## Which of the crystals of space group Pa-3 reaches the wanted heat capacity at 300 K

This workflow searches 8 crystals of space group Pa-3 for one whose heat capacity at 300 K equals 24.56 J/(K·mol of atoms) to within 0.10 J/(K·mol of atoms), calculating candidates one after another with PBEsol in VASP. Already known for every candidate, the mean atomic mass is given in the following table.

\begin{tabular}{lr}
\hline
candidate & mean atomic mass (u) \\
\hline
NiSe2 & 72.21 \\
RhSe2 & 86.95 \\
RhS2 & 55.68 \\
RhTe2 & 119.37 \\
SiO2 & 20.03 \\
SiP2 & 30.01 \\
OsTe2 & 148.48 \\
NiAs2 & 69.51 \\
\hline
\end{tabular}

Among crystals of space group Pa-3, earlier results show that those with a higher mean atomic mass mostly have a higher heat capacity at 300 K. This guides the choice of the next candidate. Starting the search, RhS2 is calculated first and gives 23.01 J/(K·mol of atoms). With the last result too low, NiSe2 is chosen next for its higher mean atomic mass of 72.21 u. Its calculation gives 24.55 J/(K·mol of atoms). The result matches the target of 24.56 J/(K·mol of atoms) within the tolerance, so the search stops with this crystal.